Suppose we want a crystal with a volume per atom of 21.4 Å³, give or take 0.2 Å³, among 14 crystals that contain sulfur. We calculate the volume per atom of the candidates one by one with rev-vdW-DF2, using VASP 6.6.1. The mean atomic mass is already known for every candidate and is listed in the table below.

| candidate | mean atomic mass (u) |
|---|---|
| Re2S4Cl5 (P1) | 62 |
| Ni2P2Se3S3 (R3) | 51 |
| ZnPbSeS (P6_3mc) | 96 |
| CdSn3S4 (P4mm) | 75 |
| MoSbS3 (P3m1) | 63 |
| MoSnTe3S (P3m1) | 105 |
| MoTeS (P-6m2) | 85 |
| Ti2TeSeS2 (P3m1) | 61 |
| WSnS4 (Pmn2_1) | 72 |
| As2Te2S (Cm) | 87 |
| ZrPt2SnS8 (P2) | 71 |
| MoTeS (Pm) | 85 |
| Ta3WTe7S (Pm) | 138 |
| WMo3Te3Se3S2 (Pm) | 96 |

To choose among the candidates, we relied on a trend seen in earlier results for crystals that contain sulfur: a higher mean atomic mass mostly goes with a larger volume per atom.

The first candidate is MoTeS (Pm), and its volume per atom comes out as 21.8 Å³.

We need to bring the value down, so the next crystal should have a lower mean atomic mass. We pick WSnS4 (72 u) and get 21.5 Å³.

This is the crystal we were looking for, so the search ends here after two runs.